Target mean nearest-neighbour distance for W2MoSi4Ge2 (Cm): a scan over strain along [010] under uniaxial stress

We seek the strain along [010] under uniaxial stress for which the mean nearest-neighbour distance of W2MoSi4Ge2 (Cm) equals 2.607 Å within 0.001 Å. The calculations are done with MACE-MPA-0 using MACE. Only the settings -4.5, -3, -1.5 and 0 % were available for the runs.

We begin at 0 %. The result is 2.617 Å. The result so far is too high. It is known that stretching a crystal usually moves its atoms apart. The next run therefore uses -1.5 %. It gives 2.613 Å. The result moved toward the target but fell short. We continue to -4.5 %. This gives 2.602 Å. A straight line through the last two runs reaches the target at about -3.1 %. The nearest available setting is -3 %. It gives 2.607 Å. The tolerance is met, and the search stops after four runs.